The density of crystals of three elements and the search for a match

Which of 15 crystals of three elements has a density of 2.2 g/cm³, within 0.4 g/cm³? We calculate the density for one candidate at a time, with LDA in the unnamed plane-wave code.

We already know the mean atomic mass of all candidates. Here it is.

| candidate | structure | mean atomic mass (u) |
|---|---|---|
| Ta2AsP | Imm2 | 117 |
| Al2CuRu | Cmmm | 55 |
| TiNbN2 | P4/mmm | 42 |
| Al2InAs3 | P3m1 | 66 |
| CrFe3Ge8 | C222 | 67 |
| GaAlP2 | P-4m2 | 40 |
| TiTaAl2 | P2/m | 71 |
| CoNiCu2 | P4mm | 61 |
| Ta2NbN3 | R32 | 83 |
| Li3PS4 | I-42m | 23 |
| TaVSi4 | C222 | 57 |
| AlRu2Mo | Heusler | 81 |
| TiFe2C | Heusler | 43 |
| Mo2GeC | P3m1 | 69 |
| MnZn6O8 | Fm-3m | 38 |

A rule of thumb guides the next pick. In earlier results for crystals of three elements, those with a higher mean atomic mass mostly have a higher density.

First up is TiFe2C, with a density of 7.8 g/cm³. That is too high. So the next crystal should have a lower mean atomic mass. We pick Li3PS4, with 23 u. It gives 2.0 g/cm³. This is the crystal the search was looking for.